Target Fermi velocity 11.794 ×10⁵ m/s, tolerance 0.300 ×10⁵ m/s, among 14 crystals of space group I4/mmm. Calculations one candidate at a time, PBEsol in VASP 6.6.1. Known mean nearest-neighbour distance per candidate, taken from previous calculations:

```
candidate  mean nearest-neighbour distance (Å)
CaGe2                                   2.8196
Cr2Ga                                   2.4378
VPt3                                    2.7148
Cr2Al                                   2.4337
InAu2                                   2.8200
PtRh3                                   2.6955
HgPd3                                   2.8111
V2Ga                                    2.5528
Hg                                      3.1624
Si2Pb                                   2.6933
CoAg2                                   2.6910
Pt                                      2.7025
NiCu2Pt                                 2.5679
Cr2In                                   2.5132
```

Earlier results for crystals of space group I4/mmm show that a larger mean nearest-neighbour distance mostly goes with a higher Fermi velocity. This guides the choice of the next candidate. First run on Cr2In: 2.848 ×10⁵ m/s. A larger mean nearest-neighbour distance should raise the result. Candidate InAu2 (2.8200 Å) gives 11.053 ×10⁵ m/s. Being below the target, this result points to a crystal with a larger mean nearest-neighbour distance. Hg, whose mean nearest-neighbour distance is 3.1624 Å, gives 11.618 ×10⁵ m/s. The target was 11.794 ×10⁵ m/s, and this crystal meets it. Search stopped after three runs.